We searched for the pressure that brings the density of states near the Fermi level of Fe2BiP (P-6m2) to 1.16 states/eV per atom within 0.01 states/eV per atom, using PBE in SIESTA. The possible settings are 0, 2.5, 5 and 7.5 GPa, and no others.

At 0 GPa, the starting value is 1.26 states/eV per atom. Since the first run was already at an end of the range and came out too high, all remaining settings lie on one side. 2.5 GPa is next and gives 1.16 states/eV per atom. That is within tolerance, so no further run is needed. The search took two runs.